The target is a change in volume per atom of 1.0 %, within 0.2 %, among 13 point defects in crystals that contain sulfur. The change in volume per atom is obtained for one candidate at a time from PET-OMat-S+D3(BJ) calculations in UPET. For each candidate, the distance to the site's neighbours has been obtained in earlier calculations. These values are as follows.

```
candidate,crystal structure,defect,mean distance to neighbours (Å)
ZnHgSeS,P3m1,"Bi-doped, cell of 36 atoms",2.79
HfSeS,P3m1,"Ta-doped, cell of 27 atoms",2.54
ZnS,wurtzite,25% Te,2.57
Cu2SnS3,Cc,16.7% P,2.36
Ga2S3,Cc,"Ge-doped, cell of 30 atoms",2.27
Zn2SeS,R3m,"Mg-doped, cell of 28 atoms",2.47
HfS3,P2_1/m,"Ge-doped, cell of 32 atoms",2.81
CdS,zinc blende,"Si-doped, cell of 32 atoms",2.45
W4TeS7,P3m1,"Ta-doped, cell of 36 atoms",2.44
Y2MgS4,spinel,"Pb-doped, cell of 28 atoms",2.83
Ga3InSe2S2,P3m1,"I-doped, cell of 32 atoms",2.91
W2SeS3,P3m1,"Te-doped, cell of 24 atoms",2.71
Al4TeSeS2,P3m1,25% Zn,2.34
```

Within point defects in crystals that contain sulfur, earlier results show a larger change in volume per atom mostly accompanying a larger distance to the site's neighbours, which guides the selection. The first crystal calculated is Al4TeSeS2 with 25% Zn, with the result −0.9 %. Since the value is too low, a candidate with a larger distance to the site's neighbours follows, namely Mg-doped Zn2SeS with 2.47 Å. The calculation gives 1.0 %. The search is complete, since this crystal meets the target, 1.0 %.